Here the search runs over 12 crystals of two elements, seeking a maximum atomic spin moment of 3.769 μB within 0.090 μB. We compute one candidate at a time, with WC in SIESTA. The crystal structures had been relaxed beforehand with a different method, PBE.

We already have the density of states near the Fermi level for each candidate from previous calculations:

<table>
<tr><th>candidate</th><th>structure</th><th>DOS within 0.2 eV of the Fermi level (states/eV per atom)</th></tr>
<tr><td>Fe3Pd</td><td>Cmmm</td><td>0.792</td></tr>
<tr><td>CoPd</td><td>R-3m</td><td>1.174</td></tr>
<tr><td>ZnCo</td><td>NiAs type</td><td>1.069</td></tr>
<tr><td>MnRu3</td><td>Cmmm</td><td>1.771</td></tr>
<tr><td>Fe2O3</td><td>R-3c</td><td>0.883</td></tr>
<tr><td>MnFe3</td><td>P2/m</td><td>1.009</td></tr>
<tr><td>Ni3Pd</td><td>P-6m2</td><td>2.104</td></tr>
<tr><td>Fe3Ni4</td><td>C2/m</td><td>0.951</td></tr>
<tr><td>Ni3Pd</td><td>Cu3Au type</td><td>1.709</td></tr>
<tr><td>FeNi3</td><td>Cu3Au type</td><td>0.725</td></tr>
<tr><td>MnFe3</td><td>Cmmm</td><td>0.984</td></tr>
<tr><td>Mn2O3</td><td>R-3c</td><td>0.442</td></tr>
</table>

We choose with a rule drawn from earlier results for crystals of two elements: a higher density of states near the Fermi level mostly means a smaller maximum atomic spin moment.

1. We calculate Ni3Pd (Cu3Au type) first and obtain 0.740 μB.
2. The value is below the target, so we turn to a crystal with a lower density of states near the Fermi level. For FeNi3, at 0.725 states/eV per atom, the result is 2.870 μB.
3. Too low. The next candidate, Mn2O3, has a lower density of states near the Fermi level (0.442 states/eV per atom) and gives 3.776 μB.

So this crystal is the answer, matching 3.769 μB closely enough.